The question is which of 9 crystals of four elements has an effective electron mass of 0.461 mₑ, within 0.040 mₑ. The effective electron mass is calculated with mBJ in VASP, one candidate at a time. All calculations start from structures already relaxed with PBE. Here is the band gap for each candidate, taken from earlier calculations:

```
candidate            band gap (eV)
ZrHf2GeO8 (Amm2)              3.88
Zn2Al3GaO8 (Cm)               3.76
ScAlBi2O6 (P4/mmm)            1.58
RbCd2AsS (I-4m2)              0.84
Sc2ZrPbO6 (P4/mmm)            1.62
Li3PSe2S2 (Fmm2)              3.09
LaLuMgO4 (I4mm)               4.32
Ba3HfSn2O9 (P4/mmm)           2.64
YSc2InN4 (I4/mmm)             1.45
```

Going by earlier results for crystals of four elements, those with a larger band gap mostly have a larger effective electron mass. This guides which one to try. Starting with LaLuMgO4, the result is 1.721 mₑ. Too high. Moving to a smaller band gap, the next candidate is YSc2InN4 at 1.45 eV, giving 0.469 mₑ. This crystal matches 0.461 mₑ within tolerance, which ends the search.